Which thickness of a film with (100) faces gives HfO2 (P4_2/nmc) a surface energy of 1.25 J/m², within 0.01 J/m²? Runs with PBEsol in GPAW are carried out until this is settled. Each run must use one of the following settings: 3.6, 7.1, 10.7 and 14.2 Å.

The first run, at 14.2 Å, gives 1.29 J/m².

An initial value above the target, obtained at the limit of the range, left settings on only one side to try. Next was 10.7 Å: 1.25 J/m².

This agrees with the target of 1.25 J/m² within the tolerance, which concludes the search after two runs.